Calculations with PBE in CP2K are used to determine the biaxial strain in the (001) plane at which PbTiO3 (P4mm) has a minimum direct gap of 1.921 eV, within 0.020 eV. For the relaxation of the structures, which was done first, PBEsol was used. Because the runs were restricted to 0, +0.5, +1 and +1.5 %, intermediate settings are not considered here.

The first run, at 0 %, gives 2.139 eV. Because the opening run at the extreme end of the range already produced a value above the target, the search could move in one direction only. At +1 % the result was 1.910 eV. In total two runs were needed, as this result falls within the tolerance. From interpolation between the runs, a value of exactly 1.921 eV is expected at about +0.952 %.